At what biaxial strain in the (001) plane would the volume per atom of Ta3NbAs3P (C2) reach 17.888 Å³, within 0.030 Å³? Calculations with PBE in GPAW were used to find out. Only a fixed set of settings was available for the simulations: 0, +0.8, +1.6 and +2.4 %.

The first run, at 0 %, gave 17.213 Å³. With the current value too low, the search drew on a basic fact: stretching a crystal usually gives it more volume. Following it, the next run was made at +1.6 % and gave 17.655 Å³. According to a linear estimate from the last two points, the target lay at about +2.44 %. The run at +2.4 %, the nearest setting, gave 17.878 Å³. The value was within the tolerance of the target, which ended the search after three runs.